For Ta2NbSbO10 (Pm), find the biaxial strain in the (010) plane at which the minimum direct gap comes to 2.165 eV within 0.010 eV. Each run is a calculation with PBEsol in Quantum ESPRESSO. At settings other than 0, +1.5, +3 and +4.5 %, no runs are possible.

To begin, 0 % is tried, giving 2.269 eV. At the outermost setting the value was already too high. The remaining settings therefore all lie on one side, and +1.5 % comes next, giving 2.227 eV. Further in the same direction, at +3 %, the result is 2.159 eV. That result is close enough to the target of 2.165 eV, and the search stops after three runs.